The aim is to find the pressure at which the density of In2BrN (R3m) reaches 5.925 g/cm³, within 0.030 g/cm³. Calculations with PBEsol in VASP 6.6.1 answer this. The calculations are available only at the following settings: 0, 1, 2 and 4 GPa.

At 0 GPa, the result is 5.714 g/cm³.

The last result was too low. The correction follows from the fact that pressure raises the density. The next run was made at 2 GPa. This gave 6.070 g/cm³.

A linear estimate puts the target at roughly 1.2 GPa. The nearest setting, 1 GPa, gives 5.907 g/cm³.

The target was 5.925 g/cm³, and this result lies within the tolerance. The search therefore ends.